We look for a crystal among 12 crystals of four elements whose mean nearest-neighbour distance is 2.357 Å, to within 0.020 Å. Candidates are calculated one by one with PBE in CP2K. The table below gives the mean atomic mass of every candidate, which is known beforehand.

| candidate | structure | mean atomic mass (u) |
|---|---|---|
| Sc2Cu3Ru3C2 | P4mm | 61 |
| Al2Ga2Sb3P | R3m | 74 |
| GaCd2CuS4 | I-42m | 61 |
| Li2Cu2SnS4 | I-42m | 43 |
| ScAl2Ga3P6 | P3m1 | 41 |
| Ni3PdSi3Ge | Pm | 55 |
| Sr2HfRuO6 | P4/mmm | 55 |
| SrZrSO2 | P4/mmm | 49 |
| BaLiGaF6 | P312 | 36 |
| AlGaInSb3 | P3m1 | 96 |
| Ni3Pd3SiGe2 | Pm | 74 |
| K6NbSbSe8 | R3 | 68 |

Among crystals of four elements, a higher mean atomic mass has mostly gone with a larger mean nearest-neighbour distance in earlier results. We use this to pick the next candidate.

First we calculate K6NbSbSe8, which gives 2.809 Å.

The value is too high, which points to a lower mean atomic mass. The next choice, BaLiGaF6 at 36 u, yields 2.028 Å.

Drawing a straight line through the last two results, we expect the target near a mean atomic mass of 49 u. SrZrSO2, with 49 u, is the nearest remaining candidate and gives 2.365 Å.

The search therefore ends with this crystal.